Selecting a crystal by density of states near the Fermi level from crystals of space group P4/mmm that contain nitrogen

We search 9 crystals of space group P4/mmm that contain nitrogen for a density of states near the Fermi level of 0.217 states/eV per atom, within 0.004 states/eV per atom, running rev-vdW-DF2 in CP2K on a single candidate at each step. Earlier calculations give the volume per atom of each candidate, as listed below.

| candidate | volume per atom (Å³) |
|---|---|
| Hf3TaN4 | 11.25 |
| HfNbCN | 11.50 |
| Hf2CN | 11.94 |
| ZrNbCN | 11.83 |
| ZrHfN2 | 11.83 |
| HfTiN2 | 10.63 |
| TiNbCN | 10.46 |
| ZrNbN2 | 11.34 |
| ZrTiN2 | 10.89 |

Earlier results for crystals of space group P4/mmm that contain nitrogen show that those with a larger volume per atom mostly have a lower density of states near the Fermi level. This guides the choice of the next candidate.

The first candidate is ZrNbCN, with a density of states near the Fermi level of 0.369 states/eV per atom.

Since the value is too high, the next choice is Hf2CN, with a larger volume per atom of 11.94 Å³. The calculation returns 0.215 states/eV per atom.

The search therefore ends with this crystal as the one sought.